### CuIr2 (I4/mcm): setting the strain normal to the plane by biaxial strain in the (001) plane

The aim is to find the biaxial strain in the (001) plane at which the strain normal to the plane of CuIr2 (I4/mcm) reaches 1.680 %, to within 0.300 %. Calculations with PBEsol in VASP are used for this. Calculations are restricted to -2, -1, +1 and +2 %, with no values in between.

First run: −0.980 % at +1 %.

The value so far is too low. Since a crystal that is stretched in a plane usually gets thinner across it, the next setting is −1 %, which gives 1.160 %.

The last step went the right way but not far enough, so the next run is at −2 %. It gives 2.469 %.

Between −2 % and −1 % the result crosses 1.680 %, but no available setting gets close enough. The nearer of the two is −1 % (1.160 %). A straight-line estimate places the target at about −1.4 %.